NiSi2 (fluorite): solving for the strain along [001] under uniaxial stress that yields a given uniaxial stress

We want to find the strain along [001] under uniaxial stress at which NiSi2 (fluorite) has a uniaxial stress of 1.895 GPa, give or take 0.200 GPa. The runs use LAK in VASP. Calculations are possible at -2.4, -1.2, +1.2 and +2.4 %, and at no other settings.

To begin, we calculate at −1.2 %. The result is −0.986 GPa. Running +2.4 % next gives 1.919 GPa. This setting was chosen because the value was too low and more stretching needs more tensile stress. This meets the target within the tolerance. The search took two runs in total.